We have 14 crystals that contain germanium. We want one whose effective electron mass is 0.37 mₑ, give or take 0.01 mₑ. The effective electron mass comes from PBE+D3(BJ) calculations in SIESTA, one crystal after another. Geometry: relaxed with PBEsol before the calculations shown here. We already know the band gap of every candidate from earlier calculations. Here they are.

<table>
<tr><th>candidate</th><th>structure</th><th>band gap (eV)</th></tr>
<tr><td>Na2GeO2</td><td>P2_12_12_1</td><td>2.74</td></tr>
<tr><td>SiGe5N8</td><td>R-3m</td><td>2.15</td></tr>
<tr><td>SiGeSnN4</td><td>Pm</td><td>1.81</td></tr>
<tr><td>SiGe4SnN8</td><td>Pm</td><td>1.94</td></tr>
<tr><td>MgGa2GeN4</td><td>I-4</td><td>2.03</td></tr>
<tr><td>Si2GeSnO8</td><td>Pm</td><td>2.11</td></tr>
<tr><td>Na4GeO4</td><td>P-1</td><td>2.96</td></tr>
<tr><td>SiGeSnN4</td><td>P2_1/m</td><td>1.85</td></tr>
<tr><td>SiGe3O8</td><td>C2/m</td><td>2.05</td></tr>
<tr><td>Si3Ge3N8</td><td>C2</td><td>3.11</td></tr>
<tr><td>Ge2SiN4</td><td>Pm</td><td>3.05</td></tr>
<tr><td>MgZnGe2O6</td><td>R3</td><td>3.01</td></tr>
<tr><td>Si3Ge3N8</td><td>R-3m</td><td>2.63</td></tr>
<tr><td>Mg2SiGeO6</td><td>Cc</td><td>3.58</td></tr>
</table>

Earlier results for crystals that contain germanium give a useful rule. A larger band gap mostly comes with a larger effective electron mass. So the band gap guides the choice.

The search begins with MgGa2GeN4, which gives 0.18 mₑ. The result is below the target. Next: a crystal with a larger band gap, namely Si3Ge3N8 (R-3m) (2.63 eV). Result: 0.37 mₑ. This crystal meets the target of 0.37 mₑ. The search ends after two runs.